### A target substitution energy among cadmium-doped crystals

We searched 10 cadmium-doped crystals for one with a substitution energy of 3.4 eV, within 0.1 eV, computing the substitution energy of each candidate in turn with SevenNet-l3i5 in SevenNet 0.13.0. From earlier calculations, the candidates have the following values of distance to the site's neighbours.

| candidate | crystal structure | defect | mean distance to neighbours (Å) |
|---|---|---|---|
| InGaZnO4 | R3m | Cd-doped, cell of 28 atoms | 2.1865 |
| GaInTe2 | I4/mcm | Cd-doped, cell of 32 atoms | 3.5392 |
| Al4As3P | Pmm2 | Cd-doped, cell of 32 atoms | 2.6455 |
| MnS | R-3m | Cd-doped, cell of 28 atoms | 2.6776 |
| NaLiN2O6 | R-3 | Cd-doped, cell of 40 atoms | 2.3095 |
| Al2GaInO6 | R3 | Cd-doped, cell of 40 atoms | 2.3034 |
| Y3In2N5 | R-3m | Cd-doped, cell of 30 atoms | 2.4666 |
| AlCu | C2/m | Cd-doped, cell of 30 atoms | 2.8189 |
| TlBi2 | P6/mmm | Cd-doped, cell of 36 atoms | 3.6770 |
| V3Al | Pm-3n | Cd-doped, cell of 32 atoms | 2.7790 |

For cadmium-doped crystals, earlier results show a lower substitution energy mostly where the distance to the site's neighbours is larger, so this trend guides the search.

For Cd-doped NaLiN2O6, the first candidate, the substitution energy is 1.9 eV. The value is below the target, and the next candidate therefore has a smaller distance to the site's neighbours. For Cd-doped InGaZnO4, with 2.1865 Å, the result is 3.4 eV. With this the target of 3.4 eV is met within the tolerance, and this crystal is the answer.